# Finding the strain along [0001] under uniaxial stress that gives CaCo4O8 (R-3m) a chosen volume per atom

This section looks for the strain along [0001] under uniaxial stress at which CaCo4O8 (R-3m) has a volume per atom of 11.728 Å³. A deviation of 0.020 Å³ is allowed. The calculations use PET-OMat-S in UPET. The set of possible settings is -1, 0, +1 and +2 %, and no others can be run.

The first calculation is at 0 %. The result is 11.681 Å³.

So far the result is too low. Since stretching a crystal usually gives it more volume, the next setting should be +2 %. The run with +2 % gives 11.861 Å³.

The runs at 0 % and +2 % enclose the target. The setting +1 % lies between them. There the result is 11.769 Å³.

No setting meets the target of 11.728 Å³. It falls between the results for 0 % and +1 %, which are neighbours. Both results miss the tolerance. The best choice is +1 %, which gives 11.769 Å³. Linear interpolation puts the target at about +0.5 %.